At which pressure does the lattice parameter a of AlNi (CsCl type) reach 2.839 Å, to within 0.002 Å? Calculations with SCAN in GPAW answer this. The choice is restricted to 0, 2.5, 5 and 10 GPa.

A first run is made at 0 GPa. It gives 2.852 Å. 5 GPa is tried next because the value so far is too high and pressure usually shortens the lattice parameters. The result is 2.827 Å. On a linear estimate the target lies at about 2.6 GPa. The nearest setting that can be used is 2.5 GPa. It gives 2.839 Å. This is close enough, and the search ends.